### Search for the pressure that gives Au (fcc) the wanted mean nearest-neighbour distance

At which pressure does the mean nearest-neighbour distance of Au (fcc) reach 2.846 Å, within 0.002 Å? This was determined with LDA calculations in ABINIT 10.8.3. Only the settings 0, 3, 6 and 12 GPa were accessible in the calculations.

The search begins at 0 GPa, where the result is 2.860 Å. It is known that pressure usually brings the atoms closer together. With the current value too high, 6 GPa is chosen next and yields 2.833 Å. A straight line through the last two runs reaches the target at about 3.1 GPa. The nearest available setting is 3 GPa, which gives 2.846 Å. This lies within the tolerance, so the search ends here.